Finding the biaxial strain in the (0001) plane that gives GaInAs2 (R3m) a desired volume per atom

Calculations with MACE-MPA-0 in MACE 0.3.16 are used to determine the biaxial strain in the (0001) plane at which GaInAs2 (R3m) reaches a volume per atom of 26.06 Å³, allowing a deviation of 0.08 Å³. Calculations are available only at -2, -1, 0, +1 and +2 %, so the answer can be given only in terms of these settings.

The search begins at -1 %, where the calculation yields 26.45 Å³.

It is established that stretching a crystal usually gives it more volume. As the value found up to this point is too high, the search continued at -2 %, where the calculation gave 26.07 Å³.

This lies within the tolerance of the target, and the search therefore ends here.